## Looking through crystals of four elements for the right elastic constant C44

Among 9 crystals of four elements, we looked for a crystal whose elastic constant C44 came to 65.6 GPa, to within 3.0 GPa, running PBE in the unnamed code for one candidate at a time.

The table below gave the formation energy for every candidate, taken from earlier calculations.

| candidate | structure | formation energy (eV/atom) |
|---|---|---|
| LaTi2CuO6 | P4/mmm | -2.63 |
| TiIn2MoO6 | P4/mmm | -1.77 |
| Y2ScGaN4 | R-3m | -1.24 |
| MgZn2Cd3O6 | P3m1 | -1.36 |
| La4InGe4Sn | P4/m | -0.79 |
| K2OsMoO6 | P4/mmm | -1.66 |
| TaAu3Se3S | R3m | -0.35 |
| Sr2MgWO6 | Fm-3m | -2.74 |
| Sr2TiSnO6 | P4/mmm | -2.64 |

The choice was guided by earlier results for crystals of four elements, where those with a higher formation energy mostly had a lower elastic constant C44. We started with Sr2MgWO6, which gave 85.2 GPa. The value was too high. Next came TiIn2MoO6, a crystal with a higher formation energy (-1.77 eV/atom), and it gave 63.6 GPa. So this was the crystal we had been looking for.